This section looks for a minimum direct gap of 2.089 eV, within 0.200 eV, among 12 crystals that contain caesium. We compute the minimum direct gap of each candidate separately, with TASK in GPAW 26.7.0. A separate relaxation with r2SCAN gave the crystal structures used here. The table below gives the known mean atomic mass of each candidate.

| candidate | mean atomic mass (u) |
|---|---|
| CsLaS2 (R-3m) | 83.98 |
| CsI (CsCl type) | 129.91 |
| CsYHgSe3 (Cmcm) | 109.89 |
| CsBiTe2 (R-3m) | 149.27 |
| Cs2NaYCl6 (Fm-3m) | 59.04 |
| Cs3Sb (P6_3/mmc) | 130.12 |
| CsCaF3 (cubic perovskite) | 46.00 |
| CsPbI3 (P4/mbm) | 144.16 |
| CsGeCl3 (cubic perovskite) | 62.38 |
| CsPbBr3 (cubic perovskite) | 115.96 |
| Cs2AgBiBr6 (Fm-3m) | 106.21 |
| Cs3TeF (Pm-3m) | 109.07 |

Among crystals that contain caesium, earlier results link a higher mean atomic mass to a smaller minimum direct gap in most cases. This guides the search. Cs2NaYCl6 is calculated first. It gives 6.722 eV. Too high. The next candidate should have a higher mean atomic mass. CsPbBr3, at 115.96 u, gives 2.961 eV. From the last two results, a linear estimate gives a mean atomic mass of about 129.16 u. Among the remaining crystals, CsI is nearest, at 129.91 u. The calculation gives 6.405 eV. For CsI, the value moved away from the target, contrary to the rule of thumb. The mean atomic mass alone does not decide the result. We continue. Since the result is too high, CsBiTe2 comes next. Its mean atomic mass of 149.27 u is higher. The calculation gives 2.151 eV. This crystal meets the target of 2.089 eV. No more candidates need testing.